**A search among indium-doped crystals for a given substitution energy: progress report**

Which of the 11 indium-doped crystals reaches a substitution energy of 3.041 eV, within 0.100 eV? We answer this by calculating candidates one at a time with rev-vdW-DF2 in VASP. We start from the change in volume per atom of each candidate, which earlier calculations provide:

| candidate | crystal structure | defect | change in volume (%) |
|---|---|---|---|
| WTeSe | P-6m2 | In-doped, cell of 24 atoms | 3.572 |
| Pt3Se5S | P3m1 | In-doped, cell of 36 atoms | 1.302 |
| Mg2Al2Se5 | P-3m1 | In-doped, cell of 36 atoms | 1.377 |
| VWTe2S2 | P-6m2 | In-doped, cell of 24 atoms | 4.294 |
| FeI2 | CdI2 type | In-doped, cell of 24 atoms | 3.222 |
| NbWTe2S2 | P-6m2 | In-doped, cell of 24 atoms | 4.191 |
| NbMoTe2Se2 | P-6m2 | In-doped, cell of 24 atoms | 3.145 |
| GeSb2Te2Se2 | R3m | In-doped, cell of 28 atoms | 0.690 |
| W2Mo2Te7Se | P3m1 | In-doped, cell of 36 atoms | 2.018 |
| WSnTe4 | P-6m2 | In-doped, cell of 24 atoms | -0.005 |
| NbSnS4 | P3m1 | In-doped, cell of 24 atoms | 3.448 |

A useful guide comes from earlier results for indium-doped crystals: where the change in volume per atom is larger, the substitution energy is mostly higher as well. Our first calculation was for In-doped NbWTe2S2. Its substitution energy is 3.286 eV. The result is above the target, which points to a crystal with a smaller change in volume per atom. Next is In-doped NbSnS4 (3.448 %), giving 2.056 eV. This falls short of the target. A candidate with a larger change in volume per atom is needed, and In-doped WTeSe, with a change in volume per atom of 3.572 %, gives 3.132 eV. The result lies close enough to 3.041 eV, which makes this crystal the one we wanted. The search ended after three runs.